### Identifying a crystal of specified minimum direct gap among crystals of space group Amm2

The task is to identify which of 16 crystals of space group Amm2 has a minimum direct gap of 4.07 eV, within 0.10 eV. The minimum direct gap is calculated with PBE in Quantum ESPRESSO 7.5, one candidate at a time. Earlier calculations provide the formation energy for every candidate, as given in the following table.

| candidate | formation energy (eV/atom) |
|---|---|
| Li2NbSbO6 | -1.9009 |
| CaZn3S4 | -1.0152 |
| SrCaTi2O6 | -3.1207 |
| Li2NbBiO6 | -1.6904 |
| AlIn3As2P2 | -0.2969 |
| MgZnO2 | -1.9842 |
| CsRbAu2Se2 | -0.7692 |
| NaLaHf2O6 | -3.2419 |
| AlGa3Sb2P2 | -0.2482 |
| ZrHf2SiO8 | -3.0670 |
| Ba2TiSnO6 | -2.6307 |
| CsPbCl3 | -1.5825 |
| AlGa3AsP3 | -0.4437 |
| SrTi2SnO6 | -2.7264 |
| NaYZr2O6 | -3.0969 |
| Ba2ScTaO6 | -3.1322 |

Since earlier results for crystals of space group Amm2 show a smaller minimum direct gap mostly where the formation energy is higher, the candidates are chosen with this in view.

1. Starting with Ba2TiSnO6, one obtains a minimum direct gap of 2.35 eV.
2. The value is below the target. A lower formation energy is therefore sought, and NaLaHf2O6 (-3.2419 eV/atom) is calculated next, giving 4.11 eV.

The search among the crystals is therefore complete, with this crystal meeting the target of 4.07 eV.